We search for the pressure at which the mean nearest-neighbour distance of Ba2HfTiO6 (P4/mmm) equals 2.154 Å within 0.002 Å, using PET-MAD-S 1.6 in UPET. Runs can only be done at 0, 2.5, 5, 7.5 and 10 GPa. Nothing in between is available.

We start at 5 GPa and obtain 2.157 Å.
So far the result is too high. It is known that pressure usually brings the atoms closer together. This points to 7.5 GPa as the next setting, and it gives 2.148 Å.
Between the neighbouring settings 5 GPa and 7.5 GPa the result passes 2.154 Å, yet neither lands within the tolerance. 5 GPa is nearer, at 2.157 Å. By straight-line interpolation, the target would be reached at about 5.8 GPa.